**Which of the sheets that contain tin has the electron affinity I was after**

Here the goal is an electron affinity of 5.48 eV, to within 0.10 eV, among 11 sheets that contain tin. I did the calculations one by one with PBE in Quantum ESPRESSO 7.5. The structures were relaxed beforehand with PBEsol, not with the method used for these values. The table below lists the band gap of every candidate, as known from earlier calculations.

| candidate | band gap (eV) |
|---|---|
| Sn2SeS | 1.0 |
| Sn3Se2S2O2 | 1.6 |
| GeSnSe4 | 0.3 |
| SnBi2Te4 | 0.8 |
| PtSnS4 | 1.3 |
| Sn4S3O | 1.5 |
| PtSnSe4 | 0.8 |
| SnI2 | 2.0 |
| GeSnPBr | 0.8 |
| HfSnS4 | 0.4 |
| ZrSnS4 | 0.3 |

For sheets that contain tin, earlier results show that those with a larger band gap mostly have a smaller electron affinity, so I used that to guide the choice.

The first candidate is Sn3Se2S2O2, and its electron affinity comes out as 4.62 eV. To bring the value up, Sn2SeS is chosen for its smaller band gap (1.0 eV). Result: 3.26 eV. That result for Sn2SeS goes against the trend, so the band gap alone doesn't decide it. I continued from this point. To bring the value up, GeSnSe4 is chosen for its smaller band gap (0.3 eV). Result: 5.45 eV. This is the one, and the search ends here.